Calculations with rev-vdW-DF2 in VASP 6.6.1 tell us at which pressure the mean nearest-neighbour distance of GaSe (R3m) equals 2.4532 Å within 0.0020 Å. The available runs use 0, 1.5, 3 and 4.5 GPa, and nothing lies in between.

The search begins at 0 GPa, which gives 2.4688 Å. At this point the value is too high. The next run uses 1.5 GPa, because pressure usually brings the atoms closer together, and it gives 2.4525 Å. This lies within the tolerance, so the search stops after two runs.